We want to find the strain along [100] under uniaxial stress at which Bi3SbTe6 (Pm) attains a transverse strain of 0.835 %, to within 0.080 %. This is done with a series of calculations using r2SCAN+D3(BJ) in VASP. The settings available for the runs are limited to -2.4, -1.2, +1.2 and +2.4 %.

At +1.2 %, the initial run gives a value of −0.402 %. The result up to this point is too low. It is known that a crystal that is stretched in one direction usually shrinks across it, so the setting has to be shifted accordingly, and with −2.4 % the calculation gives 0.809 %. This meets the target of 0.835 % within the tolerance, and so the search is finished.